Which biaxial strain in the (0001) plane brings the maximum zone-centre phonon frequency without LO shift of BeF2 (P3_121) to 816 cm⁻¹, within 1 cm⁻¹? The answer is sought with MACE-MPA-0+D3(BJ) in MACE 0.3.16. Calculations are available only at the following settings: -0.75, 0, +0.75 and +1.5 %.

Starting at -0.75 %, the run gives 831 cm⁻¹. Starting at an extreme setting gave a value above the target. The remaining candidates therefore all lie on one side, and +0.75 % is tried next. The result is 822 cm⁻¹. The last two runs, joined by a straight line, point to about +1.75 %. The run at +1.5 %, the nearest setting, gives 816 cm⁻¹. That falls within the tolerance, which ends the search. It took three runs in total.